### Search among crystals of space group Pm for a prescribed minimum direct gap

From a set of 16 crystals of space group Pm, a crystal with a minimum direct gap of 2.250 eV, within 0.100 eV, is to be found by successive PBE calculations with SIESTA 5.4.2. The geometries used here were obtained from an earlier relaxation with PBEsol.

The table below lists the previously known mean atomic mass of each candidate.

```
candidate	mean atomic mass (u)
K2H2SO	21.4
Na2H2SO	16.0
Cd8Se7S	92.8
Mg3Zn5O8	33.0
Ga3InN4	47.5
Ta3NbO10	56.8
Zn2Cd2Te3S	96.3
SiC2N4	15.4
SiGePb2O8	53.6
ZrHfSi4N8	35.3
HfSi5N8	30.8
Li2H2SO	10.7
Al6AsP5	32.6
Si5GeN8	23.2
TaNb2VO10	41.3
Zn2Pb2Te3S	120.0
```

Candidates are selected on the basis that, for crystals of space group Pm, earlier results mostly link a higher mean atomic mass with a smaller minimum direct gap.

Calculation of the first candidate, Zn2Pb2Te3S, gives 0.572 eV. The value falls short of the target, so a candidate with a lower mean atomic mass is chosen. For Zn2Cd2Te3S (96.3 u), 0.218 eV is obtained. This result for Zn2Cd2Te3S runs counter to the rule of thumb, so the mean atomic mass cannot be the sole determining factor. The search continues with the remaining candidates. A lower mean atomic mass is sought next because the value is too low, and TaNb2VO10, with a mean atomic mass of 41.3 u, gives 1.796 eV. A linear estimate from the last two results puts the target near a mean atomic mass of 25.5 u. The nearest remaining candidate, Si5GeN8, with 23.2 u, yields 4.225 eV. Linear estimation based on the last two results indicates a mean atomic mass of roughly 37.9 u. The candidate nearest to this, ZrHfSi4N8 at 35.3 u, results in 2.285 eV. With this value, the target of 2.250 eV is reached, and this crystal was taken as the answer after five runs.